### Search among crystals that contain potassium for a target shear modulus

The aim was to find which of 10 crystals that contain potassium had a shear modulus of 10.2 GPa, within 0.5 GPa. The shear modulus was calculated for one candidate at a time with PBEsol in VASP.

Values of the formation energy from earlier calculations are given below for all candidates.

| candidate | structure | formation energy (eV/atom) |
|---|---|---|
| RbK3H4 | Pm-3m | -0.2041 |
| KNa5P2 | P-6m2 | -0.2621 |
| RbKWCl6 | F-43m | -1.3790 |
| CsKF2 | P4/mmm | -2.6492 |
| K2LaLuTe4 | C2/m | -1.3775 |
| KNaTa2O6 | Amm2 | -2.7363 |
| RbKGeF6 | P3m1 | -2.7822 |
| KCuTe | P6_3/mmc | -0.5560 |
| RbK3F4 | Pm-3m | -2.7037 |
| Rb2KAu3Sb2 | R-3m | -0.3971 |

The choice was guided by earlier results for crystals that contain potassium, in which a higher formation energy mostly went with a lower shear modulus.

First, KNaTa2O6 was calculated: 118.8 GPa.

The value was above the target. A higher formation energy was needed, and RbK3H4, at -0.2041 eV/atom, gave 10.5 GPa.

This crystal met the target within the tolerance, so the search ended here.